### The biaxial strain in the (11-20) plane at which MoN (NiAs type) reaches the strain normal to the plane I was after

At which biaxial strain in the (11-20) plane does the strain normal to the plane of MoN (NiAs type) come to 0.85 %, within 0.20 %? I tried to answer this with SevenNet-l3i5 calculations in SevenNet. Only the following settings could be computed: -1.6, -0.8, +0.8 and +1.6 %.

I started at +1.6 % and got -1.57 %.

So far the value was too low. It is well established that a crystal that is stretched in a plane usually gets thinner across it, so the next setting to try was +0.8 %, and it gave -0.83 %.

Fitting a straight line to the last two runs points to about -1.02 %. The nearest setting, -0.8 %, gives 0.94 %.

This falls within the tolerance, and I stopped there.